The question is which of 11 crystals that contain indium has a minimum direct gap of 0.23 eV, within 0.04 eV. I calculate the minimum direct gap with r2SCAN in VASP, one candidate at a time.

Earlier calculations give the volume per atom for each candidate, as follows.

```
candidate           volume per atom (Å³)
YGa3InN5 (Imm2)                     11.2
KHf2InO6 (P4/mmm)                   13.4
MgInBiH6 (P3m1)                     15.2
ScGaIn4N6 (Cm)                      14.7
MgAlInO4 (Imma)                     11.1
MgIn4CdTe8 (F-43m)                  33.3
AlIn5N6 (R3)                        14.6
In5As4P (Cm)                        27.9
AlIn7N8 (P-42m)                     14.9
Ga2InSb2P (I-4m2)                   27.7
AlGa2InAs4 (P-4m2)                  24.1
```

Earlier results for crystals that contain indium show that those with a larger volume per atom mostly have a smaller minimum direct gap. This relation guides the choice among the candidates.

The first candidate is AlIn7N8, with a minimum direct gap of 0.32 eV. The value lies above the target, which points to a larger volume per atom. The next candidate is MgInBiH6, with 15.2 Å³, and it yields 1.22 eV. The rule of thumb fails for MgInBiH6, whose result is further from the target. I note that volume per atom is not decisive and go on. Since the result is above the target, I picked a crystal with a larger volume per atom: AlGa2InAs4, at 24.1 Å³. It gives 0.87 eV. That is too high, so the next candidate should have a larger volume per atom. I chose In5As4P, whose volume per atom is 27.9 Å³. It gives 0.25 eV. This is the crystal I was looking for, so the search ends here.